Finding the biaxial strain in the (0001) plane that gives Mg2SiGeO6 (R3) its target in-plane stress

At which biaxial strain in the (0001) plane does the in-plane stress of Mg2SiGeO6 (R3) hit 4.644 GPa, within 1.000 GPa? We find out by running rigid-ion Morse calculations in LAMMPS. The settings available for runs are -2, -1, +1 and +2 %, and only those.

Starting point: −2 %, which gives −10.598 GPa. So far the result is too low. We know that more stretching needs more tensile stress, so that points to −1 % as the next setting. It gives −5.119 GPa. From the last two runs, a linear estimate lands at about +0.8 %. The closest setting we can use is +1 %. Result: 4.736 GPa. The search ends here, since this is within the tolerance. Total: three runs.